Screening of sheets that contain bromine for a target ionisation energy

Which of 8 sheets that contain bromine has an ionisation energy of 6.7 eV, within 0.1 eV, is examined here with PBE in Quantum ESPRESSO, the ionisation energy being calculated for one candidate at a time. The calculations were carried out on structures that had already been relaxed with PBEsol. Earlier calculations provide the band gap for each candidate, as summarized below.

| candidate | band gap (eV) |
|---|---|
| NiRuBr6 | 0.302 |
| Ge2IBr3 | 2.081 |
| ZnHgBr4 | 1.998 |
| GeBr2 | 2.312 |
| ZnCdBr4 | 3.464 |
| CaZnBr4 | 3.463 |
| Mg2SnBr6 | 2.959 |
| GeSnPBr | 0.838 |

In earlier results for sheets that contain bromine, crystals with a larger band gap were mostly found to have a higher ionisation energy, and this was taken into account in choosing the next candidate.

The search is begun with NiRuBr6, giving 5.8 eV.

This result is too low, so a crystal with a larger band gap is taken next: ZnHgBr4, with a band gap of 1.998 eV. It gives 6.7 eV.

The target of 6.7 eV is reached within the tolerance, and the search was completed after two runs with this crystal.